**Searching among crystals that contain tin for a wanted shear modulus**

In this part I wanted to find out which of 10 crystals that contain tin has a shear modulus of 41 GPa, within 1 GPa. I calculated the shear modulus for one candidate at a time with PET-MAD-S 1.6 in UPET.

Earlier calculations give the mean nearest-neighbour distance for every candidate. I list them below.

```
candidate    structure  mean nearest-neighbour distance (Å)
Si4Ge5Sn         I-4m2                                2.434
TiSn3TeS7          R3m                                2.535
LiAg2Sn        Heusler                                2.864
GeSn2S3          P-3m1                                2.825
Si3Ge4Sn         P-43m                                2.449
Zr2TiSnS8         C2/m                                2.505
Mg3Sn       Cu3Au type                                3.150
Si4GeSn           C222                                2.424
Ag2HgSnSe4       I-42m                                2.604
CdSn2PbS4       P4/mmm                                2.893
```

Earlier results for crystals that contain tin show that those with a larger mean nearest-neighbour distance mostly have a lower shear modulus. I used this to guide my choice.

I began the search with Mg3Sn and obtained 29 GPa.

Because the result was too low, I looked for a smaller mean nearest-neighbour distance and chose LiAg2Sn at 2.864 Å. I got 22 GPa.

With LiAg2Sn, the search moved away from the target instead of closer, so the mean nearest-neighbour distance is not all that counts. I still went on with the search. To bring the result up, I went to Si4GeSn, which has a smaller mean nearest-neighbour distance (2.424 Å). Its result was 44 GPa.

Using the last two results for a linear estimate, I expected the target at a mean nearest-neighbour distance of about 2.484 Å. Among the remaining crystals, Zr2TiSnS8 with 2.505 Å was the nearest, and its result was 28 GPa.

From a linear estimate based on the last two results, the target should lie near a mean nearest-neighbour distance of 2.439 Å. The closest remaining candidate was Si4Ge5Sn, at 2.434 Å, which gave 41 GPa.

This crystal is the one I was looking for, so the search ended there.